Here we search for the share of Ag replaced by Pd that gives Ag (fcc) a density of 11.50 g/cm³, within 0.07 g/cm³. Each run is a calculation with PBEsol in VASP. We can only run the calculations at the following settings: 0, 25, 50, 75 and 100 %. Values in between are not available.

The calculation at 100 % comes first and gives 12.17 g/cm³.

Here is what we know so far: the first run used the end of the range, and its value is too high. The remaining settings all lie on one side of it. Trying 50 % next, we get 11.48 g/cm³.

This result is within the tolerance, and we are done after two runs.